Pressure as a handle on the lattice parameter a of Mg2ZnSnO4 (I4mm)

For Mg2ZnSnO4 (I4mm), we want the pressure that gives a lattice parameter a of 3.0555 Å within 0.0020 Å. Calculations with PBEsol in SIESTA settle this. The set of possible settings is limited to 0, 2, 4 and 6 GPa.

Starting at 0 GPa, we get 3.0865 Å.

The value so far is too high. Since pressure usually shortens the lattice parameters, the next run uses 2 GPa, which gives 3.0703 Å.

A linear estimate from the last two runs puts the target near 3.8 GPa. We run at 4 GPa, the closest setting available, and get 3.0544 Å.

This is within the tolerance, so the search ends here.